### Finding the thickness of a film with (110) faces that gives InSb (zinc blende) the wanted band gap

This page tracks a search: what thickness of a film with (110) faces brings the band gap of InSb (zinc blende) to 1.00 eV, to within 0.03 eV? The calculations use LDA in the unnamed code. Only 4.6, 9.1, 13.7 and 18.2 Å are available as settings for the runs.

The first run, at 9.1 Å, gives 0.68 eV.

The value is too low. With only one run we cannot tell the direction, so a second run at 4.6 Å follows and gives 1.00 eV.

With this result inside the tolerance, the search is complete.